Which of 11 films with (11-20) faces has a surface energy of 1.1 J/m², within 0.1 J/m²? To find out, I calculated the surface energy of the candidates one at a time with PET-OMAD-S in UPET 0.3.1.

For each candidate, the mean nearest-neighbour distance has been calculated previously and is given in the following table.

```
candidate,crystal structure,film,mean nearest-neighbour distance (Å)
LiBC(11-20),P6_3/mmc,8.2 Å,1.7440
GeS(11-20),R3m,7.5 Å,2.4389
CaMg2Bi2(11-20),P-3m1,9.6 Å,2.9470
ZrHfRu2Sb2(11-20),R3m,4.4 Å,2.5021
ZnHgSeS(11-20),P3m1,8.0 Å,2.3770
Al4C3(11-20),R-3m,8.3 Å,1.9578
Mg2Zn2SeS3(11-20),P3m1,7.9 Å,2.3318
Mg3ZnO4(11-20),R-3m,7.6 Å,2.0386
V2C(11-20),CdI2 type,7.1 Å,1.9641
AlB3As2P2(11-20),R3m,8.5 Å,2.0082
InGaZnO4(11-20),R3m,8.3 Å,1.9454
```

Earlier results for films with (11-20) faces show that those with a larger mean nearest-neighbour distance mostly have a lower surface energy. I used this to guide the choice of candidates.

Starting with Mg2Zn2SeS3(11-20), I obtained a surface energy of 0.5 J/m².

To bring the value up, the next crystal needed a smaller mean nearest-neighbour distance. I took AlB3As2P2(11-20), with 2.0082 Å, and the result was 1.1 J/m².

That result identifies the crystal I was looking for, and no further candidates were examined.